Among 10 crystals of the NiAs type, I searched for one with a maximum zone-centre phonon frequency without LO shift of 392.58 cm⁻¹, to within 8.00 cm⁻¹, calculating candidates one by one with SevenNet-0 in SevenNet.

For each candidate the table gives the known mean atomic mass.

| candidate | mean atomic mass (u) |
|---|---|
| CoCu | 61.2 |
| NbN | 53.5 |
| TiS | 40.0 |
| PdTe | 117.0 |
| ZrN | 52.6 |
| VS | 41.5 |
| NiAs | 66.8 |
| TaS | 106.5 |
| FePd | 81.1 |
| CoS | 45.5 |

In earlier results for crystals of the NiAs type, the mean atomic mass and the maximum zone-centre phonon frequency without LO shift mostly move in opposite directions, with a higher mean atomic mass usually meaning a lower maximum zone-centre phonon frequency without LO shift. This guides my choice.

1. The first candidate is CoS, and its maximum zone-centre phonon frequency without LO shift comes out as 309.26 cm⁻¹.
2. To bring the value up I go to a lower mean atomic mass: TiS at 40.0 u gives 391.04 cm⁻¹.

The result is close enough to 392.58 cm⁻¹, which makes this the crystal I was after.